# Screening crystals that contain nitrogen by Young's modulus

Target: a Young's modulus of 145 GPa, within 10 GPa. The candidates are 11 crystals that contain nitrogen. Their Young's modulus is calculated one by one with PET-OMat-S in UPET. The table below shows the formation energy for each candidate. These values come from earlier calculations.

```
candidate          formation energy (eV/atom)
Zr8Al4CN3 (P-3m1)                     −1.0215
AlGaAsN (Pm)                          −0.4207
Y2Sc2InN5 (R-3m)                      −1.4077
NbW3CN3 (P3m1)                        −0.4029
ScInN2 (P-6m2)                        −0.8081
TaMoN (P3m1)                          −0.4909
Sc2AlInN4 (P3m1)                      −1.1392
TiMo3N4 (P-6m2)                       −0.7684
Al2GaAs2N (P3m1)                      −0.2764
Sn2PN (R-3m)                           0.3501
InBi2N3 (P-3m1)                        0.6017
```

Among crystals that contain nitrogen, a higher formation energy mostly goes with a lower Young's modulus. Earlier results show this. The choice of candidate follows from it. TaMoN is calculated first. Its Young's modulus is 211 GPa. That is too high. The next candidate has a higher formation energy. It is NbW3CN3, with a formation energy of −0.4029 eV/atom. It gives 426 GPa. Against the rule of thumb, NbW3CN3 moved the value away from the target. The formation energy does not settle everything. The search carries on. Since the result was too high, the next candidate needed a higher formation energy. I chose InBi2N3, with 0.6017 eV/atom, and got 142 GPa. This crystal is the one sought. The search ends.